### Tuning the lattice parameter c of InSb (wurtzite) by share of In replaced by Cd

InSb (wurtzite): which share of In replaced by Cd gives a lattice parameter c of 7.702 Å, to within 0.001 Å? Calculations with SevenNet-0 in SevenNet should answer this. Only 0, 4.17, 6.25 and 12.5 % can be run, and nothing else is available.

First run at 0 %: 7.712 Å.

An end setting was used first and its value is too high. Only one side is left to search, and 4.17 % comes next, with 7.702 Å. That meets the target of 7.702 Å within tolerance. No further runs needed.